The question for MgScNO (P4/mmm) is at which strain along [001] under uniaxial stress its density reaches 3.865 g/cm³, within 0.005 g/cm³. We answer it with PET-MAD-S 1.6 calculations in UPET. Only the settings -2.4, -1.2, 0, +1.2 and +2.4 % are available for runs.

A first run at 0 % yields 3.921 g/cm³.
Our current value was too high. Physics helps here: stretching a crystal usually lowers its density. That fixes the side of the next setting, +1.2 %, and the run there gave 3.894 g/cm³.
A straight line through the last two runs reaches the target at about +2.5 %. The nearest setting available is +2.4 %, and it gives 3.867 g/cm³.
That meets the target of 3.865 g/cm³ within the tolerance, which ends the search after three runs.